Here the goal is an effective electron mass of 0.233 mₑ, to within 0.008 mₑ, among 8 crystals that contain indium. I did the calculations one by one with WC in PySCF. For the structures I used PBEsol relaxations done in advance, with a different method from the one used here.

Earlier calculations give the band gap of each candidate, listed in the table below.

```
candidate	structure	band gap (eV)
InBN2	P3m1	0.843
In2TeS	Pmn2_1	0.484
InAlSb2	P3m1	0.455
AlIn3N4	P-43m	0.489
InTl2I3	Cmmm	0.771
InBN2	P-4m2	0.821
ScInN2	P-4m2	1.240
AlInB2N4	P3m1	0.947
```

Among crystals that contain indium, a larger band gap has mostly gone with a larger effective electron mass in earlier results. I relied on that when picking candidates.

First I calculated AlIn3N4 and got 0.073 mₑ.

To bring the value up, InBN2 (P-4m2) is chosen for its larger band gap (0.821 eV). Result: 0.164 mₑ.

That is too low. The next candidate has a larger band gap. It is AlInB2N4, at 0.947 eV, and it gives 0.491 mₑ.

The straight line through the last two points hits the target around a band gap of 0.848 eV. InBN2 (P3m1) is closest among the rest, with 0.843 eV, and gives 0.179 mₑ.

After four runs, I have to stop here without a match. Going by the results so far and the rule I used to choose candidates, the crystal I'm after should have a band gap between 0.843 eV and 0.947 eV, but none of the candidates I haven't tried yet falls in that range. The closest I got was 0.179 mₑ for InBN2 (P3m1).